**Finding the pressure that gives Pb5SeS4 (I4/mmm) a chosen mean nearest-neighbour distance**

The question is this. At what pressure does the mean nearest-neighbour distance of Pb5SeS4 (I4/mmm) reach 2.882 Å, within 0.004 Å? We answer it with LDA calculations in VASP 6.6.1. The available settings are 0, 1.5, 3, 4.5 and 6 GPa. No others can be run.

Run one, at 6 GPa, returns 2.846 Å. So far the value is too low. Since pressure usually brings the atoms closer together, the search moves to 3 GPa. The result is 2.880 Å. The target is met, so the search finishes.